This study seeks the thickness of a film with (101) faces that brings the surface energy of Ta2Ni (I4/mcm) to 3.112 J/m², within 0.002 J/m², by means of LDA calculations with VASP 6.6.1. Runs could be performed exclusively at 3.8, 5.6, 7.5 and 9.4 Å, and no intermediate settings were considered.

The search starts at 5.6 Å and returns 3.104 J/m². The first value is below the target, and a single point cannot show the trend. A run at 3.8 Å therefore follows, giving 3.021 J/m². Since the previous step led away from the target, the next calculation is placed on the other side, at 7.5 Å, yielding 3.105 J/m². The result approached the target without attaining it, and the next setting, 9.4 Å, lies further on. It returns 3.111 J/m². The value thus meets the target of 3.112 J/m² within the stated tolerance, and the search ends here after four runs.